I looked for the biaxial strain in the (100) plane that brings the band gap of Pb6Te3Se2S (C2) to 0.44 eV, within 0.01 eV, using PBE in GPAW and trying one setting after another. I should add that I can only run the calculations at 0, +0.8, +1.6 and +2.4 % and at nothing in between.

My starting point was +0.8 %, and the result there was 0.52 eV.

Since the result was too high and one point alone gives no direction, I added a run at +2.4 %, which came out at 0.43 eV.

Since this lies within the tolerance, the search was complete after two runs.

An interpolation between the runs puts exactly 0.44 eV at around +2.222 %.